### Finding the strain along [010] under uniaxial stress that gives Bi2TeO6 (Cmce) a chosen density

We look for the strain along [010] under uniaxial stress that brings the density of Bi2TeO6 (Cmce) to 8.733 g/cm³ within 0.008 g/cm³, using PBEsol in VASP. Only -1, 0, +1 and +2 % are available as settings for the runs.

The search begins at −1 %, which gives 8.880 g/cm³. The current result is too high. We use the fact that stretching a crystal usually lowers its density and choose +1 % as the next setting. This run gives 8.780 g/cm³. Through the last two results, a straight line hits the target near +1.9 %. At +2 %, the nearest setting we can use, we get 8.730 g/cm³. The result meets the target 8.733 g/cm³ within the tolerance, and we stop here after three runs.